We want to find the biaxial strain in the (001) plane at which FeNi (Pmmn) has a density of 8.26 g/cm³, with a tolerance of 0.02 g/cm³. To do this, we run PET-OMat-S calculations in UPET at several settings. Runs were not possible at arbitrary settings. We could use -2, -1, 0, +1 and +2 % and no others.

Our first calculation is at +1 %. The result is 8.36 g/cm³. The result so far is too high. Since stretching a crystal usually lowers its density, the next setting should lie on the side that corrects this, so we ran +2 %, which gave 8.26 g/cm³. That is close enough to the target of 8.26 g/cm³, and no further runs were needed. In total the search took two runs.